The question was at which strain along [100] under uniaxial stress the mean nearest-neighbour distance of LaYAl2O6 (Imm2) reaches 1.992 Å, within 0.001 Å. It was answered by calculations with PET-OMat-S in UPET 0.3.1. The settings at which runs are possible are limited to -1.6, -0.8, 0, +0.8 and +1.6 %.

First, a run at 0 % was made, giving 1.998 Å. The run so far gave a value that is too high, and stretching a crystal usually moves its atoms apart. This points towards -0.8 %, which was run next and gave 1.995 Å.

By a linear estimate through the last two runs, about -1.60 % would be needed. At -1.6 %, the nearest setting available, 1.992 Å was obtained. The target of 1.992 Å is met within the tolerance, so no further runs were needed.